This section seeks, among 13 crystals that contain iron, a crystal whose longitudinal speed of sound equals 5.877 km/s to within 0.100 km/s, with each candidate calculated in turn using MACE-MPA-0 as implemented in MACE.

As a starting point, the table below collects the mean nearest-neighbour distance of each candidate, as obtained in earlier calculations.

```
candidate    structure  mean nearest-neighbour distance (Å)
FeMoB2          Pmc2_1                                1.977
Ba2TaFeO6       P4/mmm                                2.173
AlGaFe2         P4/mmm                                2.499
MnFe4Co3          Cmm2                                2.444
MnFe2           I4/mmm                                2.459
Mn2FeGe          F-43m                                2.487
Al2Fe3Mo3         R-3m                                2.524
LaFe2As2        I4/mmm                                2.495
Fe5Co2NiPt2       P2/m                                2.540
FeTeS           P2_1/c                                2.368
Fe3NiB4           Imm2                                1.951
FePd3             C2/m                                2.687
Fe2Ni3Pt3        P-4m2                                2.615
```

The choice of candidates is guided by earlier results for crystals that contain iron, in which the longitudinal speed of sound is mostly lower where the mean nearest-neighbour distance is larger. The first candidate is Fe5Co2NiPt2, and its longitudinal speed of sound is calculated to be 5.008 km/s. This falls short of the target, and the search therefore turns to a crystal with a smaller mean nearest-neighbour distance, namely FeTeS (2.368 Å). Its result is 4.843 km/s. Contrary to what the rule of thumb suggests, the value for FeTeS lies further from the target, and the mean nearest-neighbour distance clearly does not account for everything. The search proceeds nonetheless. Because the value is below the target, Ba2TaFeO6 is tried next, since its mean nearest-neighbour distance of 2.173 Å is smaller. It returns 5.868 km/s. It follows that this is the crystal being looked for, found after three runs.